The biaxial strain in the (0001) plane at which the density of Si3GeSnC3 (P3m1) reaches 4.740 g/cm³, within 0.020 g/cm³, is sought by calculations with PET-OMAD-S in UPET 0.3.1. No settings other than -1.5, 0, +1.5 and +3 % were considered in the runs.

The search is started at 0 %, which gives 4.652 g/cm³. It is known that stretching a crystal usually lowers its density. As the current value is too low, -1.5 % is run next and gives 4.751 g/cm³. With this, the tolerance is satisfied. In total, two runs were made. For exactly 4.740 g/cm³, interpolation between the runs suggests a setting of about -1.33 %.